**Adjusting strain along [001] under uniaxial stress to reach a target mean nearest-neighbour distance for Mg2Si (antifluorite)**

At which strain along [001] under uniaxial stress does the mean nearest-neighbour distance of Mg2Si (antifluorite) reach 2.775 Å, within 0.001 Å? I answer this with PBE calculations in SIESTA. The workflow only runs at a fixed set of settings, so I can choose among -1.5, 0, +1.5 and +3 % and no other values.

At 0 %, the first calculation yields 2.765 Å. The value so far is too low. Since stretching a crystal usually moves its atoms apart, I moved to +1.5 %, which gave 2.775 Å. The value is within the tolerance, which completes the search in two runs.